### Searching crystals with the antifluorite structure for a given band gap

The question is which of 8 crystals with the antifluorite structure has a band gap of 4.50 eV, within 0.07 eV. The band gap is calculated for one candidate at a time with G0W0@PBE in ABINIT 10.8.3. Before these calculations, the structures had been relaxed with a different method, PBE. The table below lists the mean atomic mass of each candidate, which is known in advance.

```
candidate	mean atomic mass (u)
Li2O	10
Li2Te	47
Li2Se	31
Na2Te	58
K2Te	69
Cs2S	99
Rb2S	68
Li2S	15
```

Earlier results show that, for crystals with the antifluorite structure, those with a higher mean atomic mass mostly have a smaller band gap. The choice of candidates follows this.

I started with K2Te, whose band gap comes out as 3.70 eV. The value is below the target. A crystal with a lower mean atomic mass is needed, so I took Li2Te (mean atomic mass of 47 u), and it gives 3.78 eV. Since the result is too low, I moved to a crystal with a lower mean atomic mass, namely Li2Se (31 u), which gives 4.46 eV. With this result the crystal counts as a match for 4.50 eV, and no further candidates need to be checked.